# Determination of the biaxial strain in its plane that yields a prescribed mean nearest-neighbour distance in GaInTeSe (single layer)

At which biaxial strain in its plane does the mean nearest-neighbour distance of GaInTeSe (single layer) come to 2.624 Å, within 0.002 Å? This is determined below with PBEsol in Quantum ESPRESSO. The settings considered here are restricted to -1.2, 0, +1.2 and +2.4 %.

An initial run is made at 0 % and results in 2.618 Å.

It is known that stretching a crystal usually moves its atoms apart. With the current value too low, the calculation was therefore repeated at +1.2 %, which yielded 2.628 Å.

None of the available settings reproduces 2.624 Å within the tolerance. It lies between the values for the adjacent settings 0 % and +1.2 %, of which +1.2 % is the closer, with 2.628 Å. A straight line through both results reaches the target at approximately +0.7 %.